This search asks which of 15 crystals of the CsCl type has a density of 11.0 g/cm³ to within 0.3 g/cm³. Candidates are calculated one by one with r2SCAN, using GPAW. We already know the mean atomic mass of all candidates. It is listed here.

```
candidate  mean atomic mass (u)
InRh                      108.9
AlSb                       74.4
ScPd                       75.7
CsCl                       84.2
BaHg                      169.0
TiGa                       58.8
CdO                        64.2
GeSe                       75.8
TaFe                      118.4
AgPb                      157.5
TaV                       115.9
LuHg                      187.8
AgRe                      147.0
TaCo                      119.9
RuGe                       86.8
```

In earlier results for crystals of the CsCl type, a higher mean atomic mass usually came with a higher density. The search makes use of this. For TaV, the first candidate, the density is 12.1 g/cm³. This is too high, so we go to a crystal with a lower mean atomic mass: RuGe, whose mean atomic mass is 86.8 u. It gives 10.6 g/cm³. This is too low, so we go to a crystal with a higher mean atomic mass: InRh, whose mean atomic mass is 108.9 u. It gives 10.9 g/cm³. This crystal is the one we were looking for.